The aim was to find, among 11 crystals of space group R3m that contain phosphorus, a crystal whose band gap is 1.479 eV to within 0.060 eV. Each candidate was calculated separately using PBE in CP2K. Structural relaxation was carried out separately, with PBEsol, prior to these calculations. The candidates and their known mean atomic masses are as follows.

```
candidate   mean atomic mass (u)
AlGa4P5                     46.1
GaIn4Sb2P3                  86.5
TiWPC                       68.7
Al5As4P                     46.6
Ga5As4P                     67.9
Al2GaInP4                   45.3
In5As4P                     90.5
Al2Ga3P4N                   40.1
Al3Ga2P5                    37.5
Ga5AsP4                     54.7
K4HgAsP                     66.1
```

The choice of the next candidate is guided by earlier results for crystals of space group R3m that contain phosphorus, in which a higher mean atomic mass mostly coincided with a smaller band gap.

1. The first candidate is Al2Ga3P4N, with a calculated band gap of 0.000 eV.
2. The value is too low. Moving to a lower mean atomic mass, the next candidate was Al3Ga2P5, with 37.5 u, and it gave 1.510 eV.

This crystal is accordingly the one that was being looked for, and no further candidates need to be examined.